This section follows a search for the biaxial strain in the (11-20) plane at which the volume per atom of BaPt5 (P6/mmm) equals 19.307 Å³ within 0.010 Å³, using PET-MAD-S 1.6 in UPET 0.3.1. We cannot choose the setting freely, because runs are possible only at -0.5, 0, +0.5 and +1 %.

At −0.5 %, the starting point, the result is 19.218 Å³. Our current result is too low. We know from physics that stretching a crystal usually gives it more volume. This points to 0 % as the next setting, and the calculation gives 19.307 Å³. Since this lies within the tolerance, no further runs are needed. In total the search took two runs.